For GaAs (wurtzite), the question is which pressure yields a minimum optical phonon frequency of 35.6 cm⁻¹, within 0.6 cm⁻¹. The answer is sought through GFN1-xTB calculations performed with tblite. Results can be obtained at 0, 1.5, 3, 4.5 and 6 GPa. Intermediate or additional settings are not available.

The search begins at 1.5 GPa, which gives 44.2 cm⁻¹. This is too high. As a single run does not show which direction to take, a second run is made at 3 GPa. It gives 41.5 cm⁻¹. From the last two runs, a linear estimate puts the target at approximately 6.3 GPa. The nearest setting that can be used is 6 GPa, which gives 35.5 cm⁻¹. The value is sufficiently close to the target of 35.6 cm⁻¹, and the search is complete after three runs.